This part of the data set records a search for the biaxial strain in its plane that brings the minimum direct gap of BiSbSe3 (single layer) to 0.95 eV, to within 0.01 eV, using calculations with PBEsol in FLEUR. Because runs are possible only at 0, +1, +2 and +4 %, any setting outside this list lies beyond what the data set can address.

Starting at 0 %, the value obtained is 1.02 eV. The search began at one end of the settings, where the result turned out too high. Only one direction was left open after that, and the following run, at +1 %, gave 0.99 eV. According to a linear estimate based on the last two runs, the target is reached at about +2.3 %. The nearest available setting is +2 %, where the result is 0.96 eV. That result lies close enough to the target of 0.95 eV, and no further runs were needed.